The effective hole mass of crystals that contain tellurium: finding a suitable crystal

Our task is to find, among 9 crystals that contain tellurium, a crystal whose effective hole mass equals 0.17 mₑ within 0.04 mₑ. Calculations with r2SCAN+D3(BJ) in VASP are carried out for one candidate at a time. The table below lists the band gap of the candidates, as obtained in earlier calculations.

| candidate | band gap (eV) |
|---|---|
| Te2C (Pnma) | 0.88 |
| Hg2TeO4 (P2/c) | 0.77 |
| Bi2TeS2 (I4_1md) | 1.40 |
| TeBr2 (rutile) | 1.01 |
| Bi2Sb2Te5S (Cm) | 0.36 |
| Si2Te3S (Cm) | 0.92 |
| GaTe (C2/m) | 1.29 |
| W2Te2SeS (P3m1) | 0.59 |
| In2TeSe (P6_3mc) | 0.58 |

Since earlier results for crystals that contain tellurium show that a larger band gap mostly accompanies a larger effective hole mass, we let the band gap guide the choice. The first calculation, for Te2C, yields an effective hole mass of 0.62 mₑ. The result exceeds the target. We therefore turn to In2TeSe, whose band gap is smaller at 0.58 eV, and obtain 0.18 mₑ. The value is within the tolerance of the target, and this crystal is the one sought.